In this example we search 8 crystals of space group P4/mmm for an effective electron mass of 0.29 mₑ, allowing 0.01 mₑ, and we calculate the effective electron mass of one candidate at a time with r2SCAN+rVV10 in VASP. The crystal structures used here had been relaxed beforehand with PBEsol.

The following table summarises the minimum direct gap for all candidates, as obtained in earlier calculations.

\begin{tabular}{lr}
\hline
candidate & minimum direct gap (eV) \\
\hline
InTlI2 & 1.69 \\
Ba2HfPbO6 & 1.23 \\
BaSr2Hf3O9 & 4.56 \\
LuAl2BiO6 & 3.27 \\
Cs2TaNbO6 & 1.72 \\
LuScAl2O6 & 2.96 \\
Tl2IBr & 1.80 \\
LiTlI2 & 2.28 \\
\hline
\end{tabular}

Since earlier results for crystals of space group P4/mmm mostly pair a larger minimum direct gap with a larger effective electron mass, we can use the minimum direct gap to steer the search among these candidates.

The search opens with Ba2HfPbO6, whose calculated effective electron mass is 0.21 mₑ. Since the value is too low, the search turns to a larger minimum direct gap, choosing Cs2TaNbO6 (1.72 eV). It gives 0.44 mₑ. A straight line through the last two results puts the target at a minimum direct gap of about 1.40 eV. Of the crystals left, InTlI2 comes nearest, with 1.69 eV, and it gives 0.27 mₑ. So the search comes to an end without finding the crystal. If the guiding rule holds, its minimum direct gap ought to lie between 1.69 eV and 1.72 eV, and the results gathered so far agree with that, but no candidate we have not yet tried has a minimum direct gap in this range. The closest value we obtained was 0.27 mₑ, for InTlI2.